# Screening of crystals of space group I-4m2 by transverse speed of sound

This entry records a search among 16 crystals of space group I-4m2 for one with a transverse speed of sound of 4.3 km/s, to within 0.1 km/s. Candidates are calculated one after another using LDA in CP2K. As a guide, the mean atomic mass of each candidate is tabulated below.

| candidate | mean atomic mass (u) |
|---|---|
| In3As2P | 87.55 |
| AlGa2As3 | 65.20 |
| Zn2CdSeS2 | 64.38 |
| Al2InP2N | 40.79 |
| Al2InSbP2 | 58.75 |
| Ga2InAs2P | 72.51 |
| Al2TlP3 | 58.54 |
| GaIn2As2P | 80.03 |
| Cd5Se2S3 | 81.62 |
| Al2InAs2P | 58.27 |
| Hg5Se2S3 | 125.71 |
| GaIn2Sb2P | 95.64 |
| YScP2O8 | 26.98 |
| GaIn2Bi2P | 124.72 |
| B3PN2 | 15.24 |
| Al5As2P3 | 37.77 |

The choice is guided by a trend seen in earlier results for crystals of space group I-4m2: where the mean atomic mass is higher, the transverse speed of sound is mostly lower.

For GaIn2Bi2P, the first candidate, the calculation gave 1.8 km/s. Too low. Following the rule of thumb, GaIn2As2P was chosen next for its lower mean atomic mass of 80.03 u, and it gave 2.5 km/s. The result falls short of the target. The next candidate is therefore Al2InP2N, whose mean atomic mass is lower at 40.79 u. Its result was 3.5 km/s. As the value is too low, the search moved to a lower mean atomic mass, choosing YScP2O8 (26.98 u). The calculation gave 4.3 km/s. The result matches the target of 4.3 km/s, so this is the crystal that was looked for. The search took four runs.